The task is to find the pressure at which the change in volume per atom of NiCu3 (Cmmm) reaches -3.27 %, within 0.20 %, using EAM calculations in LAMMPS. Only the settings 1.5, 3, 4.5 and 6 GPa were available for the runs.

At 1.5 GPa, the first run yields -1.25 %.

With the first setting already at the limit of the range and its result too high, every remaining candidate lies on one side. Next in line is 3 GPa, with a result of -2.36 %.

Drawing a straight line through the last two results puts the target at about 4.2 GPa. Of the available settings, 4.5 GPa is nearest, and it gives -3.41 %.

This is within the tolerance, and the search ends after three runs.